The target here is a mean nearest-neighbour distance of 2.866 Å for Na3BiSe3 (P2_13), accepted within 0.001 Å. Runs at different values of the pressure are calculated with PBE in GPAW 26.7.0 until one meets it. Calculations are possible at 0, 0.5, 1 and 2 GPa. Settings in between these values are not covered.

At 0.5 GPa, the first calculation gives 2.859 Å. Because pressure usually brings the atoms closer together, and the value so far is too low, the workflow moves to 0 GPa. This run gives 2.866 Å. This result is within the tolerance, so the search ends here.